In this section I try to find which of 12 crystals of space group P-3m1 has an elastic constant C11 of 56 GPa to within 10 GPa, calculating the elastic constant C11 of one candidate after another with MACE-MPA-0 in MACE 0.3.16.

From earlier calculations, the volume per atom is available for every candidate, as shown in the following table.

<table>
<tr><th>candidate</th><th>volume per atom (Å³)</th></tr>
<tr><td>Rb4AuRhC4</td><td>26.7</td></tr>
<tr><td>Ti2NbO6</td><td>10.0</td></tr>
<tr><td>AuRhSn2</td><td>21.3</td></tr>
<tr><td>Ir2RuSi6</td><td>15.6</td></tr>
<tr><td>CuPtS2</td><td>16.0</td></tr>
<tr><td>InAu2BiO4</td><td>17.1</td></tr>
<tr><td>Ba3ZrNb2O9</td><td>14.7</td></tr>
<tr><td>Al8InPb3</td><td>22.3</td></tr>
<tr><td>MnFeTe2</td><td>20.8</td></tr>
<tr><td>CdCu2GeO4</td><td>13.5</td></tr>
<tr><td>Ba2SrTi3O9</td><td>12.8</td></tr>
<tr><td>Cd6SeS5</td><td>21.3</td></tr>
</table>

For crystals of space group P-3m1, earlier results indicate that a larger volume per atom usually goes together with a lower elastic constant C11. This helped in deciding which candidate to try.

The first calculation was done for InAu2BiO4, and the result is 114 GPa. This is too high, so the next candidate should have a larger volume per atom: MnFeTe2, with a volume per atom of 20.8 Å³, which gives 84 GPa. A straight line through the last two results puts the target at a volume per atom of about 24.3 Å³. Of the remaining candidates, Al8InPb3 comes closest with 22.3 Å³, and it gives 52 GPa. This meets the target of 56 GPa within the tolerance, so the search ends with this crystal after three runs.